### Screening crystals of space group I4/mmm that contain silicon for a target density of states near the Fermi level

Among 8 crystals of space group I4/mmm that contain silicon, the task is to find a crystal whose density of states near the Fermi level is 0.753 states/eV per atom to within 0.010 states/eV per atom. The density of states near the Fermi level is calculated with rSCAN, in VASP, candidate by candidate.

Below is the volume per atom of each candidate, taken from earlier calculations.

| candidate | volume per atom (Å³) |
|---|---|
| LaNi2Si2 | 16.200 |
| SrPd2Si2 | 18.520 |
| LuPd2Si2 | 16.538 |
| HfNi2Si2 | 13.312 |
| WSi2 | 13.391 |
| YNi2Si2 | 14.750 |
| NdAu2Si2 | 19.062 |
| HfCo2Si2 | 13.024 |

The choice is guided by earlier results for crystals of space group I4/mmm that contain silicon: where the volume per atom is larger, the density of states near the Fermi level is mostly higher too.

The first candidate is SrPd2Si2, with a density of states near the Fermi level of 0.534 states/eV per atom. The last result is too low, so a crystal with a larger volume per atom comes next: NdAu2Si2, at 19.062 Å³. It gives 0.747 states/eV per atom. That matches the target of 0.753 states/eV per atom within the tolerance, so this is the crystal looked for, found after two runs.